Wanted is the share of Te replaced by Se at which the lattice parameter a of GeTe (single layer) comes to 4.06 Å, give or take 0.01 Å. The answer comes from calculations with LDA in CP2K. Runs are possible only at 0, 37.5, 50, 75 and 100 %.

At 100 %, the first calculation gives 3.90 Å. At the extreme setting of the first run, the value is too low. This leaves settings on one side only. The search moves to 50 %. It gives 4.03 Å. The linear estimate from the last two runs is about 38 %. The next run uses the nearest available setting, 37.5 %, and gives 4.06 Å. At 37.5 %, the value of 4.06 Å meets the target of 4.06 Å.